The aim is to locate the pressure for which the change in volume per atom of GaInSeS (P3m1) comes to −8.115 % within 0.300 %, using PBE+D3(BJ) in GPAW 26.7.0. We can run the calculation at 1, 2, 3 and 4 GPa and at no other setting.

Starting at 3 GPa, the calculation yields −7.312 %.

The value is above the target. With only one run there is no way to know which direction helps, so a second calculation at 2 GPa follows and yields −5.343 %.

Since the value moved away from the target, 4 GPa on the opposite side comes next and gives −9.031 %.

The target of −8.115 % lies between the results for 3 GPa and 4 GPa, which are neighbouring settings, but neither result is within the tolerance. The closest is 3 GPa at −7.312 %, and a straight line between the two results would reach the target at about 3.5 GPa.

Putting the runs together in the order they were made gives the following table.

| pressure (GPa) | change in volume (%) |
|---|---|
| 3 | −7.312 |
| 2 | −5.343 |
| 4 | −9.031 |